Using r2SCAN+rVV10 in VASP 6.6.1, we calculate the maximum zone-centre phonon frequency without LO shift of 12 crystals of three elements one at a time until we find one at 3727.7 cm⁻¹, within 30.0 cm⁻¹.

The mean atomic mass is already known for each candidate and is listed in the table below.

| candidate | structure | mean atomic mass (u) |
|---|---|---|
| SrTiO3 | cubic perovskite | 36.70 |
| HfSnS4 | P2/m | 70.91 |
| GaInS2 | P-3m1 | 62.17 |
| TiCoAs | half-Heusler | 60.57 |
| BiTeCl | P6_3mc | 124.01 |
| SnSeS | P3m1 | 76.58 |
| NbSiC2 | R3m | 36.25 |
| FeH2O2 | P-3m1 | 17.97 |
| HgAs2O6 | P-31m | 49.60 |
| PtMoTe4 | P-6m2 | 133.57 |
| InAgSe2 | P-4m2 | 95.16 |
| TiSiC2 | P-4m2 | 24.99 |

A useful guide comes from earlier results for crystals of three elements: where the mean atomic mass is higher, the maximum zone-centre phonon frequency without LO shift is mostly lower.

The first candidate is SnSeS, and its maximum zone-centre phonon frequency without LO shift comes out as 318.1 cm⁻¹. The result is below the target, which points to a crystal with a lower mean atomic mass. Next is FeH2O2 (17.97 u), giving 3747.1 cm⁻¹. That matches the target of 3727.7 cm⁻¹ within the tolerance, and the search ends after two runs.